HfTiPb2O6 (P4/mmm): finding the pressure that gives the wanted density

To find the pressure at which the density of HfTiPb2O6 (P4/mmm) comes to 9.375 g/cm³, give or take 0.050 g/cm³, I did a series of PBE runs in VASP. Runs are possible at 0, 5, 10, 15 and 20 GPa and at no other settings.

First run: 0 GPa, result 9.142 g/cm³. The result so far is too low. Since pressure raises the density, I moved to 5 GPa, which gives 9.399 g/cm³. This meets the target of 9.375 g/cm³ within the tolerance, and I stopped after two runs. If I interpolate between runs, the setting for exactly 9.375 g/cm³ is about 4.53 GPa.